Finding the share of Sb replaced by As that gives GaAlSb2 (Cm) a target Young's modulus

Which share of Sb replaced by As gives GaAlSb2 (Cm) a Young's modulus of 90.9 GPa, within 1.0 GPa? We address this with PBE calculations in the unnamed code. Calculations are available only at 0, 25, 50, 75 and 100 %.

At 0 %, the first calculation yields 71.3 GPa.
The opening run, at an extreme setting, returns too low a value. This leaves settings on one side only. With 25 %, the result is 77.0 GPa.
A linear estimate from the last two runs points to about 86 %. We run the closest available setting, 75 %. This yields 91.5 GPa.
It matches 90.9 GPa within the tolerance. The search ends after three runs.

The table below gives every run in chronological order.

```
share replaced (%)  Young's modulus (GPa)
0                                    71.3
25                                   77.0
75                                   91.5
```